To determine at which biaxial strain in the (100) plane the band gap of GeO2 (rutile) comes to 0.850 eV (within 0.005 eV), we performed a series of AM05 calculations with SIESTA 5.4.2. Runs can be carried out only at 0, +0.8, +1.6 and +2.4 %, with no intermediate settings.

The first run, at 0 %, gives 0.914 eV. With the first run placed at one end of the range of settings and its result too high, all remaining candidates lie on a single side. Among them, +0.8 % comes next, and it gives 0.847 eV. With this result inside the tolerance, the search stops, having taken two runs in total.